Calculations with PET-MAD-S 1.6 in UPET were used to find at which biaxial strain in the (001) plane the mean nearest-neighbour distance of CoGe (C2/m) came to 2.379 Å, within 0.001 Å. The settings open to the runs were limited to 0, +0.8, +1.6 and +2.4 %.

The starting point was 0 %, where the value came out as 2.368 Å. The last value was too low. The next setting, +0.8 %, was taken from the side indicated by the fact that stretching a crystal usually moves its atoms apart, and the run gave 2.379 Å. Since this lay within the tolerance, the search was complete.